**ZnCdHgS3 (P3m1): biaxial strain in the (0001) plane required for a given volume per atom**

Calculations with PBE in GPAW are used to find the biaxial strain in the (0001) plane at which the volume per atom of ZnCdHgS3 (P3m1) equals 23.859 Å³ to within 0.060 Å³. Only -2, -1, 0, +1 and +2 % are available as settings for the runs.

At 0 %, the first calculation yields 24.276 Å³. The result so far is too high, and stretching a crystal usually gives it more volume. On that basis the search continues with -2 %, which returns 23.673 Å³. A straight line through the last two runs reaches the target at about -1.4 %. The nearest available setting, -1 %, gives 23.974 Å³. Between -2 % and -1 % there is no further setting to try, and the target of 23.859 Å³ sits between their results without either being close enough. The nearest value is 23.974 Å³, from -1 %. Interpolation between the two points puts the target at about -1.4 %.